The pressure at which BaZrAl2O6 (R32) reaches a chosen lattice parameter c

The task is to find the pressure at which the lattice parameter c of BaZrAl2O6 (R32) reaches 13.1144 Å, within 0.0100 Å. We answer it with MACE-MPA-0 calculations in MACE. Calculations are available only at 0, 2, 4 and 6 GPa, so the answer has to be chosen from among these settings.

A first calculation at 0 GPa yields 13.3084 Å. As the value we have is too high, we use the fact that pressure usually shortens the lattice parameters to decide where to go next. This points to 2 GPa, for which the calculation gives 13.2399 Å.

A straight line through the last two runs reaches the target at about 5.7 GPa. The nearest available setting is 6 GPa, which gives 13.1168 Å. The search is finished after three runs, since 13.1168 Å at 6 GPa meets the target of 13.1144 Å.